Goal: a minimum direct gap of 2.2 eV, within 0.1 eV, among 8 crystals that contain gallium. The minimum direct gap comes from TASK calculations in VASP 6.6.1, one candidate at a time. The structures used here come from earlier relaxations with PBEsol.

The candidates and their known mean atomic masses are:

| candidate | mean atomic mass (u) |
|---|---|
| GaInCdTe4 (I-4) | 115.34 |
| LiGaHg2Te4 (I-4) | 123.53 |
| GaInHgTe4 (I-4) | 127.93 |
| AlGaAsP (Pmm2) | 50.65 |
| GaCuS2 (I-42d) | 49.35 |
| Al2GaInN4 (R3m) | 36.82 |
| NaGaS2 (I-42d) | 39.21 |
| GaCuHg2Te4 (I-4) | 130.61 |

For crystals that contain gallium, earlier results suggest that a higher mean atomic mass mostly goes with a smaller minimum direct gap, and the choice of candidates follows this. The calculation for LiGaHg2Te4, the first candidate, gives 1.3 eV. The value falls short, so I move to GaInCdTe4, where the mean atomic mass is lower (115.34 u). It gives 2.0 eV. Since the value is too low, a lower mean atomic mass is needed. AlGaAsP has 50.65 u and gives 2.4 eV. Summary after three runs: the search found no crystal. With 2.2 eV as the target, the search rule and the results in hand place the wanted mean atomic mass between 50.65 u and 115.34 u, and no remaining candidate has a value there. The closest result was 2.4 eV, for AlGaAsP.